Here is how I searched 10 crystals of two elements for a maximum zone-centre phonon frequency without LO shift of 248.37 cm⁻¹, to within 10.00 cm⁻¹. Each candidate was calculated separately with r2SCAN in the unnamed code.

From earlier calculations, the volume per atom of each candidate is already known:

| candidate | structure | volume per atom (Å³) |
|---|---|---|
| La5Sn3 | P6_3/mcm | 34.71 |
| LaP | rock salt | 27.98 |
| OsSi | P2_13 | 13.46 |
| ZrGa2 | Cmcm | 18.32 |
| MgSb2 | I4/mcm | 25.47 |
| AgSn | P-3m1 | 22.45 |
| Al6Ru | R-3 | 14.84 |
| PdPt3 | I4/mmm | 15.16 |
| RuSi2 | fluorite | 14.91 |
| ThZn2 | P6/mmm | 21.46 |

Earlier results for crystals of two elements show that those with a larger volume per atom mostly have a lower maximum zone-centre phonon frequency without LO shift, so I used that to guide my choice.

1. For OsSi, my first calculation, I got 478.43 cm⁻¹.
2. That was too high. I tried MgSb2 next, with a volume per atom of 25.47 Å³, which is larger, and found 256.11 cm⁻¹.

That makes this the crystal I was after, matching 248.37 cm⁻¹ closely enough.